Progress on adjusting biaxial strain in the (0001) plane to bring the density of Co3RhSi4 (R3) to a target value

The question for Co3RhSi4 (R3) is at which biaxial strain in the (0001) plane its density reaches 6.87 g/cm³, within 0.01 g/cm³. We answer it with PBE calculations in VASP 6.6.1. We can run the calculation at 0, +0.8, +1.6 and +2.4 %, but not at settings between these values.

Our first calculation was done at 0 %. It gives 7.07 g/cm³. Our current value was too high. Physics helps here: stretching a crystal usually lowers its density. That fixes the side of the next setting, +0.8 %, and the run there gave 7.00 g/cm³. The last two runs define a straight line that crosses the target at about +2.29 %. At +2.4 %, the closest setting we can use, the result is 6.86 g/cm³. The value is within the tolerance, and we stopped the search at this point, after three runs in total.